Search among 11 sheets that contain tin for an ionisation energy of 7.28 eV, tolerance 0.03 eV. Method: HSE03 in VASP 6.6.1, one candidate per run. Before these calculations, the structures were relaxed with PBE. Earlier calculations give the band gap of each candidate:

| candidate | band gap (eV) |
|---|---|
| SnS2 | 2.2 |
| ZrTiSnS6 | 1.1 |
| SnO2 | 3.8 |
| SnSe2 | 1.3 |
| HfSnS4 | 1.0 |
| CdSnCl4 | 3.7 |
| TiSn3SeS7 | 1.1 |
| HfSn3SeS7 | 1.3 |
| HgSnCl4 | 2.6 |
| ZrSn2S6 | 1.6 |
| Sn2SeS | 1.5 |

Guide for the choice: among sheets that contain tin, a larger band gap has mostly come with a higher ionisation energy in earlier results. The first run is on ZrSn2S6. It gives 7.17 eV. The value falls short. A crystal with a larger band gap should help. SnS2, at 2.2 eV, gives 7.29 eV. This is the crystal that was looked for. The search ends after two runs.